### Targeting a specified mean nearest-neighbour distance in Al2CuSnS5 (P3m1) through control of pressure

The question addressed is which pressure brings the mean nearest-neighbour distance of Al2CuSnS5 (P3m1) to 2.4233 Å, within 0.0020 Å. Answers are obtained from rev-vdW-DF2 calculations carried out in VASP 6.6.1. Calculations are available only at the following settings: 0, 2, 4 and 8 GPa.

The search begins at 0 GPa, where the result is 2.4499 Å. The result up to this point is too high. Given that pressure usually brings the atoms closer together, the setting 4 GPa is examined next. It gives 2.4234 Å. The target of 2.4233 Å is thereby met within the tolerance, and the search stops here.